At which biaxial strain in the (0001) plane does the density of Ca3VAs2C (P-6m2) reach 3.62 g/cm³, within 0.01 g/cm³? We answer this with PBEsol calculations in VASP. Runs are possible only at 0, +1, +2 and +3 %.

First run: 0 %, giving 3.67 g/cm³. The value so far is too high. Since stretching a crystal usually lowers its density, the next setting is +2 %. It gives 3.58 g/cm³. A straight line through the last two runs reaches the target at about +1.1 %. The nearest available setting is +1 %. It gives 3.62 g/cm³. That is close enough to 3.62 g/cm³. No further runs are needed.